At what strain along the line at right angles to a shortest lattice vector under uniaxial stress does the electron affinity of Ga3TeS2 (single layer) reach 4.077 eV, to within 0.009 eV? This question is addressed here by calculations with PBE in VASP. The set of settings at which calculations were possible is limited to 0, +0.75, +1.5 and +3 %.

At 0 %, the initial run yields 3.990 eV. A value that is too low at an extreme setting leaves only one direction open. Accordingly, +0.75 % was examined next, and it gave 4.031 eV. On a linear estimate from the last two points, the target should be reached at roughly +1.59 %. At +1.5 %, the nearest setting available, the calculation gives 4.072 eV. The target is thus reached within the tolerance, and the search ends here.

The runs described above are collected in the following table, in the order in which they were carried out.

```
strain (%)  electron affinity (eV)
0                            3.990
0.75                         4.031
1.5                          4.072
```